We search for the pressure that brings the density of TaN (rock salt) to 15.137 g/cm³ within 0.020 g/cm³, using PET-OMat-S in UPET. Runs are available at 0, 2.5, 5 and 7.5 GPa and at no other setting.

A first calculation at 0 GPa gives 15.009 g/cm³. The value so far is too low. Since pressure raises the density, the search moves to 2.5 GPa, which gives 15.127 g/cm³. With this the search reaches 15.137 g/cm³ within the tolerance and stops.